# A target volume per atom for Li7Sn2 (Cmmm): search over the strain along [010] under uniaxial stress

The volume per atom of Li7Sn2 (Cmmm) is to be brought to 18.04 Å³, within 0.01 Å³. The required strain along [010] under uniaxial stress is found by runs with rev-vdW-DF2, done in CP2K 2026.2. The runs are limited to 0, +0.5, +1 and +1.5 %.

The search is started at 0 %. The result is 17.90 Å³.

The present value is too low. The side to search is set by a known relation: stretching a crystal usually gives it more volume. Accordingly +0.5 % is used. It yields 17.97 Å³.

A straight line through the last two runs reaches the target at about +1.00 %. The nearest available setting is +1 %. It gives 18.04 Å³.

With this, the tolerance is met after three runs. No further runs are made.